## Search among crystals that contain vanadium for a target formation energy

To identify a crystal with a formation energy of -0.367 eV/atom (tolerance 0.080 eV/atom) among 16 crystals that contain vanadium, candidates were calculated sequentially with PBEsol in VASP.

Values of mean nearest-neighbour distance for each candidate, from earlier calculations, are listed below.

```
candidate          mean nearest-neighbour distance (Å)
NbVRu2O8 (Pm)                                    1.917
VBiO3 (R3m)                                      1.999
VMoC (I-4m2)                                     1.995
V2BiSbO8 (P422)                                  1.851
TaVCN (Pmn2_1)                                   2.126
V2SeS (P-6m2)                                    2.387
V2FeAu (P4/mmm)                                  2.442
La2VMnS6 (Fm-3m)                                 2.471
VNi2Pd3Si3 (Amm2)                                2.381
Zr2HfV2N5 (R-3m)                                 2.157
TaVH (Cm)                                        1.827
V2Al5 (P4/mbm)                                   2.665
TaVO5 (I4mm)                                     1.799
VCrSiC (R3m)                                     2.110
V2GePb (Pmmm)                                    2.663
VSiGe (Fdd2)                                     2.502
```

Earlier results for crystals that contain vanadium show that those with a larger mean nearest-neighbour distance mostly have a higher formation energy. This guides the choice of candidates.

The first candidate is VBiO3. Its formation energy comes out as -1.766 eV/atom. Too low. Moving to a larger mean nearest-neighbour distance, the next run is VSiGe (mean nearest-neighbour distance 2.502 Å), with a result of -0.365 eV/atom. This meets the target of -0.367 eV/atom, so the search ends with this crystal after two runs.